Tuning the mean nearest-neighbour distance of Al5InN6 (Cm) by share of Al replaced by B

At which share of Al replaced by B does the mean nearest-neighbour distance of Al5InN6 (Cm) reach 1.9105 Å, within 0.0200 Å? Calculations with PBEsol in Quantum ESPRESSO answer the question. Calculations are available only at 0, 20, 60, 80 and 100 %.

A first run at 60 % yields 1.6727 Å. The result lies below the target. Since one run cannot show the direction, a second one is made at 0 %. It yields 1.9055 Å. The result is within the tolerance, and with that the search is complete after two runs.